For Ba2SnPbO6 (P4/mmm), the lattice parameter c depends on pressure. Which value gives 8.25 Å, within 0.01 Å? PBEsol calculations in Quantum ESPRESSO decide. Only a limited set of settings is available. It consists of 0, 2.5, 5 and 10 GPa.

At 0 GPa, the first run gives 8.43 Å.

Here the result is too high. It is known that pressure usually shortens the lattice parameters. Following this, we try 5 GPa. It yields 8.33 Å.

Next comes a linear estimate. The last two runs point to about 9.0 GPa. At 10 GPa, the closest setting, the result is 8.25 Å.

This is within the tolerance. The search ends.